## Crystals of space group I4/mmm that contain platinum: screening by maximum zone-centre phonon frequency without LO shift

Calculations with PBEsol in the unnamed plane-wave code are made, one candidate after another, to find which of 13 crystals of space group I4/mmm that contain platinum reaches a maximum zone-centre phonon frequency without LO shift of 326 cm⁻¹ within 6 cm⁻¹.

Earlier calculations provide the bulk modulus for every candidate. These values are given in the following table.

| candidate | bulk modulus (GPa) |
|---|---|
| Ta2PtRu | 272.24 |
| Pt3Re | 328.56 |
| CuPt8 | 276.24 |
| MnFe2Pt5 | 230.40 |
| NbPt8 | 283.94 |
| Al4Pt | 109.66 |
| Fe2CoPt5 | 249.31 |
| Cu2PtRh | 223.46 |
| PtRhIr2 | 339.50 |
| Cu2AgPt | 181.49 |
| NiCu2Pt | 212.98 |
| Fe2PdPt5 | 245.74 |
| NbAl5Pt2 | 145.13 |

Within crystals of space group I4/mmm that contain platinum, earlier calculations show that a lower maximum zone-centre phonon frequency without LO shift mostly accompanies a higher bulk modulus. Candidates are chosen with this in mind.

1. The first candidate is Cu2AgPt, for which the maximum zone-centre phonon frequency without LO shift comes out as 227 cm⁻¹.
2. As the result falls short of the target, the next candidate should have a lower bulk modulus. Al4Pt, with 109.66 GPa, gives 329 cm⁻¹.

Its value lies within the tolerance, and this crystal is accordingly the one that was sought. The search required two runs.